The objective was a band gap of 1.7 eV, within 0.1 eV, from one of 11 crystals of space group R3m. Candidates were calculated one after another in FLEUR with PBEsol. Before these calculations, all structures were relaxed with HSE06.

The mean atomic mass was known for each candidate in advance:

```
candidate,mean atomic mass (u)
Sc2ZnO4,31
K2TaNbO6,45
BaSrTi2O6,42
GeTe,100
Sc2CdO4,38
AlCdPS,51
BaTiO3,47
AgSbSeS,85
InCdPS,73
ScCdPS,55
InAgSeS,83
```

Earlier results for crystals of space group R3m showed that those with a higher mean atomic mass mostly had a smaller band gap. This trend was used to choose the next candidate.

1. The search started with GeTe, which gave 0.5 eV.
2. Since the value fell short of the target, InCdPS was chosen for its lower mean atomic mass of 73 u. The result was 0.6 eV.
3. To bring the value up, a lower mean atomic mass was needed. AlCdPS, at 51 u, was calculated and returned 1.7 eV.

This crystal matched the requirement, and the search ended after three runs.